For PbO (P4/nmm), the biaxial strain in the (001) plane is sought at which the band gap comes to 1.20 eV (within 0.01 eV). Calculations with PBE+D3(BJ) in Quantum ESPRESSO 7.5 were used for this. It should be kept in mind that calculations are possible at -1.5, -1, -0.5 and 0 % and at no other settings.

Starting at 0 %, the result is 1.28 eV. A result that is too high at the edge of the range leaves only one direction open. Accordingly, -1 % was chosen next, giving 1.20 eV. This falls within the tolerance, so the search is complete after two runs.